Here is the question. Which of these 10 crystals of two elements has a transverse speed of sound of 5.0 km/s, within 0.1 km/s? We calculate the transverse speed of sound one candidate at a time, with PET-MAD-S 1.6+D3(BJ) in UPET 0.3.1. We do know the mean atomic mass of every candidate. The table lists it:

```
candidate	structure	mean atomic mass (u)
Mg2Si	antifluorite	26
HgSe	zinc blende	140
ZnS	R3m	49
CdSe	zinc blende	96
ZnS	P6_222	49
Mg2Ge	antifluorite	40
ZnTe	R3m	96
ZnTe	P6_222	96
ZnO	zinc blende	41
Mg2Sn	antifluorite	56
```

Earlier results for crystals of two elements show a trend. Those with a higher mean atomic mass mostly have a lower transverse speed of sound. We use this to guide the choice.

We calculate ZnO first and get 2.6 km/s.

Too low. We move to Mg2Si, whose mean atomic mass is lower at 26 u. That gives 5.0 km/s.

This meets 5.0 km/s within the tolerance. So the search has found its crystal.